Sought: the biaxial strain in the (001) plane that gives Ni2Pd2SiGe3 (Pm) a mean nearest-neighbour distance of 2.368 Å ± 0.001 Å. Method: PBEsol. Program: VASP 6.6.1. Calculations are available only at -2, -1, 0, +1 and +2 %.

At 0 %, the calculation yields 2.374 Å.

The result is too high. The next setting, -2 %, was taken on the side indicated by the fact that stretching a crystal usually moves its atoms apart. It gave 2.362 Å.

A straight line through the last two results puts the target near -1.0 %. At -1 %, the nearest setting available, the value is 2.368 Å.

The deviation from the target 2.368 Å is within the tolerance, so the search stops here.